Searching crystals of space group Pm-3m for a given Debye temperature

Problem: find a crystal among 13 crystals of space group Pm-3m with a Debye temperature of 514 K, within 10 K. Method: calculate the Debye temperature with PBEsol in Quantum ESPRESSO 7.5, candidate by candidate. The table below lists the volume per atom of every candidate, taken from earlier calculations.

<table>
<tr><th>candidate</th><th>volume per atom (Å³)</th></tr>
<tr><td>Mg3GaN</td><td>15.444</td></tr>
<tr><td>Rb3KH4</td><td>25.002</td></tr>
<tr><td>K4HBr3</td><td>33.023</td></tr>
<tr><td>Hf3CdN4</td><td>11.751</td></tr>
<tr><td>Ca4Se3O</td><td>22.869</td></tr>
<tr><td>SrPb3Te4</td><td>34.081</td></tr>
<tr><td>Mg8SiGe3</td><td>21.354</td></tr>
<tr><td>Na4BrCl3</td><td>23.161</td></tr>
<tr><td>SrPb3Se4</td><td>28.764</td></tr>
<tr><td>Na8Se3O</td><td>22.791</td></tr>
<tr><td>RbK3F4</td><td>19.503</td></tr>
<tr><td>SrPb3S4</td><td>25.833</td></tr>
<tr><td>Na8Se3S</td><td>25.206</td></tr>
</table>

The choice is guided by earlier results for crystals of space group Pm-3m, in which a larger volume per atom mostly comes with a lower Debye temperature. The search starts with Mg8SiGe3, which gives 458 K. Since the value is too low, we choose RbK3F4, whose volume per atom is smaller, at 19.503 Å³. Its result is 296 K. With RbK3F4, the value moved away from the target instead of towards it. This shows that the volume per atom does not settle the matter alone, and the search continues. To bring the value up, we pick a crystal whose volume per atom is smaller: Hf3CdN4, at 11.751 Å³. The result is 507 K. No further crystals need to be checked, since this one is within the tolerance of the target.